For Al3In3As2P4 (Cm) we search for the share of P replaced by Sb that gives a lattice parameter c of 10.593 Å within 0.040 Å. Each run is a PBE calculation in CP2K 2026.2. The setup allows runs at 0, 25, 50, 75 and 100 % and at nothing in between.

At 0 % the result is 9.783 Å.
With the first run at an end of the range and its value too low, there is just one side left to search. Next in line is 25 %, giving 9.985 Å.
Going further in the same direction, we run at 75 % and obtain 10.367 Å.
Since the last step fell short, the next setting is 100 %, beyond it. It yields 10.592 Å.
This is close enough. The answer is 100 %, with 10.592 Å.

All runs from the steps above are gathered here in order of execution.

```
share replaced (%)   c (Å)
0                    9.783
25                   9.985
75                  10.367
100                 10.592
```